This search runs through 8 crystals of space group Amm2, one PBE+D3(BJ) calculation in CP2K at a time, until a density of states near the Fermi level of 0.16 states/eV per atom, within 0.01 states/eV per atom, turns up. The table below shows the mean nearest-neighbour distance of every candidate, taken from earlier calculations.

```
candidate   mean nearest-neighbour distance (Å)
Li4SiSnP4                                2.3767
Li4SiSnAs4                               2.5043
Ga3InAs2N2                               2.1727
GeSn4C3                                  2.2759
Si4GeC3                                  1.9502
In3Ag2Au                                 2.9119
CdPbTeSe                                 2.8561
CdSnO2                                   2.2008
```

Earlier data on crystals of space group Amm2 suggest that the mean nearest-neighbour distance and the density of states near the Fermi level rise together: a larger mean nearest-neighbour distance mostly comes with a higher density of states near the Fermi level. The choice of candidates follows this.

We begin with Li4SiSnP4, which gives 0.21 states/eV per atom. To bring the value down, we try CdSnO2, with a mean nearest-neighbour distance of 2.2008 Å, which is smaller. It returns 0.05 states/eV per atom. A linear estimate places the target at a mean nearest-neighbour distance of about 2.3217 Å. The candidate nearest to that is GeSn4C3, at 2.2759 Å, and it gives 0.07 states/eV per atom. The search rule and the data collected over three runs agree on where to look: a mean nearest-neighbour distance between 2.2759 Å and 2.3767 Å. The list of untried candidates, however, holds nothing in that interval, and the search ends there. Of all the crystals tested, Li4SiSnP4 comes closest, with 0.21 states/eV per atom.